# Locating a wanted volume per atom among crystals of space group P6/mmm

The task in this entry is to find, among 12 crystals of space group P6/mmm, one whose volume per atom is 25.80 Å³ within 0.70 Å³. Each candidate is calculated separately with PBE in VASP.

The table below gives the known mean atomic mass of all candidates.

<table>
<tr><th>candidate</th><th>mean atomic mass (u)</th></tr>
<tr><td>NbAl2B3</td><td>29.9</td></tr>
<tr><td>W2Cl</td><td>134.4</td></tr>
<tr><td>Cd2Ir</td><td>139.0</td></tr>
<tr><td>W2S</td><td>133.2</td></tr>
<tr><td>Ta4IrGe</td><td>164.8</td></tr>
<tr><td>CaLu2Pd3C3</td><td>82.8</td></tr>
<tr><td>ScB2P3</td><td>26.6</td></tr>
<tr><td>MgGe2N2</td><td>39.5</td></tr>
<tr><td>RbRe2</td><td>152.6</td></tr>
<tr><td>Na4TmSb</td><td>63.8</td></tr>
<tr><td>TaH5</td><td>31.0</td></tr>
<tr><td>NaB2</td><td>14.9</td></tr>
</table>

Earlier results for crystals of space group P6/mmm show that those with a higher mean atomic mass mostly have a larger volume per atom, and I use this to guide the choice.

Beginning with ScB2P3, I get 12.53 Å³. The result stays under the target, so the next candidate should have a higher mean atomic mass. For W2S, with 133.2 u, I get 16.75 Å³. Too low. I therefore pick RbRe2, whose mean atomic mass is higher at 152.6 u, and obtain 30.31 Å³. From the last two results, a straight line points to a mean atomic mass of about 146.1 u. I take Cd2Ir, whose mean atomic mass of 139.0 u is the closest remaining, and get 18.13 Å³. After four runs, I have not found a suitable crystal. The results and the search rule place the mean atomic mass of the wanted crystal between 139.0 u and 152.6 u, and no candidate left untried lies in that interval. The nearest value I obtained was 30.31 Å³, for RbRe2.